We want the strain along [100] under uniaxial stress at which ZnSiO3 (Imm2) has a volume per atom of 8.98 Å³, to within 0.01 Å³. The runs use SevenNet-l3i5+D3(BJ) in SevenNet 0.13.0. The available settings are -1.2, 0, +1.2 and +2.4 %. There are no runs at any other setting.

At 0 %, the result is 8.84 Å³. The value so far is too low. Since stretching a crystal usually gives it more volume, the next setting to try is +1.2 %, on the side that this points to. It gives 8.91 Å³. A straight line through the last two runs reaches the target at about +2.4 %. The nearest available setting is +2.4 %, which gives 8.97 Å³. This lies within the tolerance of the target, and the search is done.